# Picking one of the crystals that contain oxygen by its minimum direct gap

Among 13 crystals that contain oxygen, which one reaches a minimum direct gap of 1.91 eV, within 0.10 eV? We calculate the minimum direct gap with sX-LDA in VASP 6.6.1, candidate by candidate. The atomic positions and cells had already been relaxed with r2SCAN. We already know the mean atomic mass of every candidate. It is listed below:

```
candidate     structure  mean atomic mass (u)
KNbO3              P4mm                 36.00
InCuSi2O6            R3                 33.05
Zn3CdO4            Pmm2                 46.57
Rb2O       antifluorite                 62.31
RbNbO3             P4mm                 45.27
Ba2SiO4          I4/mmm                 52.39
SiGe6O8           F-43m                 39.46
NbBiO4           Cmc2_1                 60.98
HfSi2SnO8          Cmmm                 40.11
Hf2InCuO6            R3                 63.13
Si2GeSnO8          Cmmm                 31.29
Ba2Sr2P2O        I4/mmm                 75.41
LaCdPO             R-3m                 74.57
```

Earlier results on crystals that contain oxygen help here. Where the mean atomic mass is higher, the minimum direct gap is mostly smaller. The next candidate is chosen on this basis.

The first candidate is Ba2Sr2P2O. Its minimum direct gap comes out as 0.87 eV. We are below the target. We pick a crystal with a lower mean atomic mass. That is NbBiO4, with 60.98 u, and it gives 3.71 eV. Linear estimate from the last two results: mean atomic mass about 70.13 u. Closest remaining candidate LaCdPO (74.57 u) gives 1.85 eV. That crystal meets the target of 1.91 eV. The search ends after three runs.